The task is to find the share of In replaced by Al that gives In2O3 (R-3c) a band gap of 1.48 eV, to within 0.20 eV. The band gap is calculated with PBE+D3(BJ) in CP2K 2026.2. Before these calculations, the structures were relaxed with PBE. The available runs are limited to 0, 25, 50, 75 and 100 %.

Starting at 0 %, we obtain 0.89 eV. The opening run sat at one end of the range of settings. Its value is too low. This leaves only the settings on one side. The search continues with 25 %, which yields 1.52 eV.

The tolerance is satisfied. The search therefore ends. An interpolation between the runs places the exact value of 1.48 eV near 23.4 %.